The target was a density of 5.095 g/cm³, with a tolerance of 0.300 g/cm³, and the candidates were 13 crystals of space group Amm2 that contain nitrogen. Each run used PBEsol in VASP and covered a single candidate.

The mean atomic mass of each candidate was already known and was listed in the table below.

```
candidate    mean atomic mass (u)
ScBN2                          21
Al2GaInAs3N                    60
Ta3Nb2N5                       80
Ta2Nb3C2N3                     71
GaB3P2N2                       24
GaIn5N6                        61
In4As3N                        87
SnH5CN2Cl3                     23
Ta2SN                         102
Al2GaInAsN3                    44
YSc2In2N5                      48
Ga2In3BN6                      48
Zr2HfTiN2                      73
```

The choice was guided by earlier results for crystals of space group Amm2 that contain nitrogen: among them, a higher mean atomic mass mostly came with a higher density. A first run was made for YSc2In2N5, giving 6.382 g/cm³. The last value exceeded the target, so Al2GaInAsN3, with its lower mean atomic mass of 44 u, was calculated next, giving 5.121 g/cm³. With the value inside the tolerance around the target of 5.095 g/cm³, this crystal was the answer, found after two runs.